**Which of the crystals of space group R3m reaches a target mean nearest-neighbour distance**

The question is which of 10 crystals of space group R3m has a mean nearest-neighbour distance of 2.268 Å, to within 0.030 Å. We answer it with PET-MAD-S 1.6 calculations in UPET 0.3.1, one candidate at a time.

Each candidate's mean atomic mass, known in advance, appears in the table below.

| candidate | mean atomic mass (u) |
|---|---|
| CsRbSI3Br3 | 96.8 |
| Si3Ge4C | 48.3 |
| Sn3Pb4Se2S5 | 107.4 |
| Cd4Te3Se | 113.9 |
| In5Sb3AsP | 104.5 |
| NbMoSiC | 57.2 |
| AlB4P5 | 22.5 |
| YScAl2N4 | 30.5 |
| Ga5Sb3As2 | 86.4 |
| ScInCdO4 | 48.0 |

In earlier results for crystals of space group R3m, the mean nearest-neighbour distance is mostly larger where the mean atomic mass is higher. This guides which candidate we examine next.

The first candidate, YScAl2N4, gives 2.168 Å. Being below the target, this points to a crystal with a higher mean atomic mass, and ScInCdO4, at 48.0 u, yields 2.111 Å. The calculation for ScInCdO4 runs against the rule of thumb and moves away from the target, so factors besides mean atomic mass play a role. We continue. To bring the value up, we select NbMoSiC, whose mean atomic mass of 57.2 u is higher, and obtain 2.272 Å. This crystal is the one sought, and the search ends.